# Screening crystals of space group P4mm for a given minimum direct gap

This section looks for a crystal among 12 crystals of space group P4mm whose minimum direct gap is 1.0 eV, give or take 0.1 eV. Candidates are calculated one by one with r2SCAN in the unnamed code.

From earlier calculations, we have the following values of volume per atom for the candidates.

| candidate | volume per atom (Å³) |
|---|---|
| SrZn2AsP | 24.02 |
| ZrGeO3 | 14.04 |
| CoBiO3 | 11.16 |
| La2AsClF2 | 20.38 |
| Mg2ZnCdO4 | 10.56 |
| NaTi2BiO6 | 12.64 |
| PbZrO3 | 14.63 |
| SrCaTi2O6 | 11.75 |
| BaTiO3 | 12.98 |
| La2SbClF2 | 22.23 |
| La2BiClF2 | 22.76 |
| AgBiO2 | 15.55 |

For crystals of space group P4mm, a larger volume per atom has mostly gone along with a smaller minimum direct gap in earlier results. That trend guides which candidate to try. Starting with Mg2ZnCdO4, the calculation gives 2.8 eV. With the result above the target, we try La2AsClF2, whose volume per atom of 20.38 Å³ is larger. Its result is 0.6 eV. The value falls short, so we move to AgBiO2, with a smaller volume per atom of 15.55 Å³, and obtain 1.0 eV. It therefore matches the target of 1.0 eV, and the search is complete.